Which of 11 crystals with the antifluorite structure has an effective electron mass of 0.41 mₑ, within 0.01 mₑ? We calculate the effective electron mass one candidate at a time with PBE in Quantum ESPRESSO 7.5. Earlier calculations give the minimum direct gap of each candidate, listed below.

```
candidate  minimum direct gap (eV)
Rb2S                           2.3
Na2Se                          2.0
Rb2Te                          2.1
Li2Te                          3.2
Li2O                           5.2
K2Se                           2.2
Li2S                           4.2
Rb2Se                          2.1
K2Te                           2.2
Na2Te                          2.0
Li2Se                          3.4
```

The choice is guided by earlier results for crystals with the antifluorite structure: where the minimum direct gap is larger, the effective electron mass is mostly larger as well.

A first run on Na2Te yields 0.21 mₑ. Below target, so we choose a larger minimum direct gap. Li2S (4.2 eV) gives 0.41 mₑ. This crystal is the one sought, so the search ends after two runs.